At which biaxial strain in the (001) plane does the density of TaAlO4 (Cmc2_1) come to 6.30 g/cm³, within 0.01 g/cm³? We answer this with r2SCAN calculations in the unnamed plane-wave code. The workflow supports runs at -1.5, -0.75, 0, +0.75 and +1.5 % and at no other settings.

The first run, at 0 %, gives 6.34 g/cm³. The value so far is too high. Since stretching a crystal usually lowers its density, the next setting to try is +1.5 %, which gave 6.26 g/cm³. Following a straight line through the last two runs, the target falls at about +0.75 %. So the next run is at +0.75 %, the nearest available setting, giving 6.30 g/cm³. That is within the tolerance, so the search stops here.

For reference, here are all the runs described above, in the order we made them.

| strain (%) | density (g/cm³) |
|---|---|
| 0 | 6.34 |
| 1.5 | 6.26 |
| 0.75 | 6.30 |